## Screening of crystals that contain zirconium for a target formation energy

The question addressed was which of 11 crystals that contain zirconium attains a formation energy of -0.576 eV/atom, within 0.100 eV/atom. The formation energy was calculated successively for single candidates, using PBEsol with Quantum ESPRESSO 7.5. The volume per atom of each candidate is known from earlier calculations and is listed below.

```
candidate	volume per atom (Å³)
MgZr2IN3 (P4/mmm)	15.160
Zr2CN4 (P-3m1)	12.347
Zr2Hf2C3N (R3m)	12.285
CaZrCd4Sb4 (P2/m)	26.302
ZrPd (CsCl type)	18.099
ZrPtSi (Pnma)	16.029
ZrRuPb2O6 (P4/mmm)	13.159
ZrSi3Ge2C2 (R3m)	14.849
Zr2HfGeO8 (Amm2)	10.850
SrZrHfPbO6 (I-4)	13.652
CaZrPd2Pb (Cmmm)	20.616
```

Among crystals that contain zirconium, a larger volume per atom has mostly been found together with a higher formation energy in earlier results. The choice of the next candidate is guided by this. The search was started with MgZr2IN3. Its formation energy was found to be -1.378 eV/atom. The value falls short of the target. Accordingly, ZrPd, whose volume per atom is larger at 18.099 Å³, was calculated next and yielded -0.598 eV/atom. The target of -0.576 eV/atom is thus met within the tolerance, and the search is concluded after two runs.